### Crystals of two elements screened for a target maximum zone-centre phonon frequency without LO shift

Calculations with PBE+D3 in Quantum ESPRESSO are used to identify which of 10 crystals of two elements has a maximum zone-centre phonon frequency without LO shift of 171.56 cm⁻¹, to within 10.00 cm⁻¹. They are done one candidate at a time.

The mean nearest-neighbour distance of each candidate is known from earlier calculations and is listed in the following table.

| candidate | structure | mean nearest-neighbour distance (Å) |
|---|---|---|
| BN | zinc blende | 1.56 |
| InSb | zinc blende | 2.85 |
| AgI | rock salt | 3.03 |
| CaTe | rock salt | 3.17 |
| SrTe | rock salt | 3.33 |
| MgS | rock salt | 2.60 |
| InN | zinc blende | 2.17 |
| InAs | zinc blende | 2.65 |
| InN | rock salt | 2.33 |
| AlSb | zinc blende | 2.68 |

The choice is guided by earlier results for crystals of two elements, which show that those with a larger mean nearest-neighbour distance mostly have a lower maximum zone-centre phonon frequency without LO shift.

The calculation for SrTe, the first candidate, yields 116.54 cm⁻¹. This is too low, so a crystal with a smaller mean nearest-neighbour distance is chosen next: CaTe, with a mean nearest-neighbour distance of 3.17 Å. It gives 158.11 cm⁻¹. According to a straight line through the last two points, the target lies at a mean nearest-neighbour distance of about 3.12 Å. The remaining candidate closest to this is AgI (3.03 Å), giving 54.91 cm⁻¹. The result for AgI moved away from the target, against the rule of thumb, so the mean nearest-neighbour distance is not all that counts. The search continues. Since the value lies below the target, InSb follows, with its smaller mean nearest-neighbour distance of 2.85 Å. It yields 170.07 cm⁻¹. Since this is within the tolerance, this crystal is the one that was looked for.